The aim here is to find the pressure at which TaNb3VN5 (R3m) attains a change in volume per atom of -1.249 %, to within 0.090 %. The answer comes from calculations with r2SCAN, run in VASP. Within this study, a crystal can be computed at 2, 4, 6 and 8 GPa only.

An initial run is made at 8 GPa, and it gives -2.378 %. Since the first run already used an extreme setting and its result came out too low, there was no choice about the direction of the next step. That step was 6 GPa, with a result of -1.817 %. A straight line through the last two runs reaches the target at about 4.0 GPa. The nearest available setting is 4 GPa, which gives -1.236 %. This meets the target within the tolerance, and three runs were needed in all.